# Biaxial strain in the (001) plane as a control on the density of ZrTiNb4N6 (C2)

The aim here is to find the biaxial strain in the (001) plane at which ZrTiNb4N6 (C2) attains a density of 7.822 g/cm³, to within 0.008 g/cm³. The density is computed with PET-OMAD-S in UPET. No settings other than -0.8, 0, +0.8 and +1.6 % were considered in the runs.

A first calculation at +1.6 % gives a value of 7.706 g/cm³. The current value is too low, and the physics offers a clear guide here: stretching a crystal usually lowers its density. Following this, the search turns to +0.8 %, where the value is 7.759 g/cm³. A linear estimate from the last two results places the target near -0.15 %. We therefore run at 0 %, the closest available setting, and obtain 7.817 g/cm³. The value falls within the tolerance, and the search stops here, having used three runs.